To find the biaxial strain in its plane that gives WMo3S8 (single layer) a mean nearest-neighbour distance of 2.4335 Å (within 0.0010 Å), we ran a series of GFN1-xTB calculations in tblite. Keep in mind that the calculations are available at 0, +0.8, +1.6 and +3.2 % and at no other settings.

Starting at +3.2 %, we obtain 2.4570 Å. At this point the result is too high. It is known that stretching a crystal usually moves its atoms apart. Following that, the next run uses +0.8 %, and the value there is 2.4391 Å.

Fitting a straight line to the last two runs gives about +0.05 %. The nearest available setting, 0 %, yields 2.4335 Å. That meets the target within the tolerance, which ends the search after three runs.